# Biaxial strain in the (001) plane as a control on the in-plane stress of Mn2P2O7 (P2_1/c)

Using LDA in VASP 6.6.1, we look for the biaxial strain in the (001) plane that brings the in-plane stress of Mn2P2O7 (P2_1/c) to −1.553 GPa, allowing a tolerance of 0.300 GPa. It should be kept in mind that the calculations were restricted to -1.6, -0.8, +0.8 and +1.6 %.

We begin at +1.6 %, where the calculation yields 2.451 GPa. The current value is too high, and the physics offers a clear guide here: more stretching needs more tensile stress. Following this, the search turns to +0.8 %, where the value is 1.304 GPa. The last step went in the right direction but not far enough, so the next run goes further, to −1.6 %. It gives −2.872 GPa. Fitting a straight line to the last two results gives an estimate of about −0.84 %. The nearest available choice is −0.8 %, where the calculation returns −1.369 GPa. That result is close enough to the target, so no further runs are needed. In total the search took four runs.